## Which of the crystals that contain tungsten has the density we want?

Here we have 9 crystals that contain tungsten, and we look for one with a density of 15.1 g/cm³, within 0.3 g/cm³. The density is calculated for one candidate at a time with PBEsol in VASP 6.6.1.

The mean atomic mass is already known for every candidate. Here it is:

```
candidate,structure,mean atomic mass (u)
WMoO4,P2_1/c,57
WMo,Amm2,140
Ta2W2CN3,Fmm2,98
TaRh6W,P4/mmm,123
RuW,P4/nmm,142
WMoS3O,Imma,65
Zr4WC5,R-3m,61
CrW,Cmmm,118
ZrTiWN3,P3m1,61
```

Earlier results tell us something useful about crystals that contain tungsten: when the mean atomic mass is higher, the density is mostly higher as well. This guides which candidate we pick.

First we calculate WMoO4 and get a density of 8.7 g/cm³. To bring the value up, we go to a crystal with a higher mean atomic mass: CrW, at 118 u. This gives 14.3 g/cm³. Following a straight line through the two latest results, we want a mean atomic mass near 127 u. TaRh6W, with 123 u, is the closest one left. It gives 14.5 g/cm³. We are below the target, which points to a higher mean atomic mass. The next candidate is WMo, with a mean atomic mass of 140 u, and it gives 14.9 g/cm³. That is the crystal we wanted. The search ends here.